The effective hole mass of crystals that contain magnesium: a search for a set value

Here we have 10 crystals that contain magnesium. We want one whose effective hole mass is 0.42 mₑ, give or take 0.07 mₑ. The runs use AM05 in VASP 6.6.1, one candidate at a time. Before these calculations, all structures had been relaxed with PBEsol.

The minimum direct gap of every candidate is known from earlier calculations. Here they are.

| candidate | structure | minimum direct gap (eV) |
|---|---|---|
| MgCd2Se2S | Cmc2_1 | 1.49 |
| Mg2ZnCdO4 | P4mm | 2.20 |
| Mg2ZnGeO4 | P4mm | 1.78 |
| Mg2Ge2N3Cl3 | R3 | 1.92 |
| MgHfTiO5 | Amm2 | 3.19 |
| MgZnSi2N4 | Pc | 4.10 |
| MgPb2Se2S | Cmc2_1 | 1.06 |
| Mg2SiGeO6 | R3 | 4.81 |
| Mg3Zn2O5 | R-3m | 2.42 |
| MgS | P6_3mc | 3.47 |

Among crystals that contain magnesium, a larger minimum direct gap mostly goes with a larger effective hole mass. Earlier results show this. It guides our choice.

1. First we calculate MgZnSi2N4. Its effective hole mass is 1.14 mₑ.
2. This is too high. So we pick a crystal with a smaller minimum direct gap: MgHfTiO5, with 3.19 eV. It gives 3.09 mₑ.
3. The result for MgHfTiO5 moved away from the target, against the rule of thumb. So the minimum direct gap is not all that counts. We continue the search. Since the value exceeds the target, the search moves to a smaller minimum direct gap and takes MgCd2Se2S (1.49 eV). Its result is 0.41 mₑ.

It is within the tolerance, so the search ends with this crystal.